Searching films with (10-10) faces for a target surface energy

Search over 12 films with (10-10) faces. Target surface energy: 2.477 J/m² within 0.080 J/m². Each candidate is a separate PET-OMat-S calculation in UPET. Known mean nearest-neighbour distances from earlier calculations, listed by candidate:

| candidate | crystal structure | film | mean nearest-neighbour distance (Å) |
|---|---|---|---|
| LiZrTa(10-10) | P6_3/mmc | 16.5 Å | 2.74 |
| Hf2NbN3(10-10) | P-3m1 | 8.3 Å | 2.12 |
| Zr3CN2(10-10) | P-3m1 | 5.7 Å | 2.10 |
| Hf3CN2(10-10) | P-3m1 | 11.0 Å | 2.17 |
| ReB2(10-10) | P6_3/mmc | 5.0 Å | 1.87 |
| AlCu(10-10) | R-3m | 7.1 Å | 2.50 |
| InN(10-10) | wurtzite | 6.1 Å | 2.09 |
| CaCdPb(10-10) | P-62m | 20.0 Å | 3.13 |
| Fe2Co3Ge(10-10) | P-3m1 | 6.9 Å | 2.37 |
| TiMoN2(10-10) | P-3m1 | 7.3 Å | 2.09 |
| AcN(10-10) | wurtzite | 3.7 Å | 2.40 |
| ZrHf2Ta3N6(10-10) | P-62m | 4.6 Å | 2.05 |

Among films with (10-10) faces, a larger mean nearest-neighbour distance mostly goes with a lower surface energy. This is known from earlier results. The search uses it to pick candidates.

CaCdPb(10-10) is calculated first. It gives 0.611 J/m².

The value is too low, so the search moves to a smaller mean nearest-neighbour distance. Fe2Co3Ge(10-10) has 2.37 Å, and its result is 2.123 J/m².

By a straight line through the last two points, the target lies at a mean nearest-neighbour distance of about 2.19 Å. The next pick is Hf3CN2(10-10) (2.17 Å), which gives 2.533 J/m².

This is the crystal that was looked for. The search ends here.